# Formation energy of SrNiO3 (P6_3/mmc) as a function of share of O replaced by S

The question is which share of O replaced by S brings the formation energy of SrNiO3 (P6_3/mmc) to -1.081 eV/atom, within 0.020 eV/atom. It is answered with r2SCAN in the unnamed code. Values are available at 0, 33.3, 66.7, 83.3 and 100 %. Other settings have no entries.

At 33.3 %, the first run gives -1.527 eV/atom. Too low. A single run gives no direction, so we try 83.3 %. The result is -1.123 eV/atom. The last step went the right way but not far enough. The next run is at 100 %, further on. It gives -1.034 eV/atom. The results for 83.3 % and 100 % lie on either side of -1.081 eV/atom. No setting lies between them. Neither result is within the tolerance. The best one is 83.3 %, which gives -1.123 eV/atom. A straight line gives about 91 % for the target.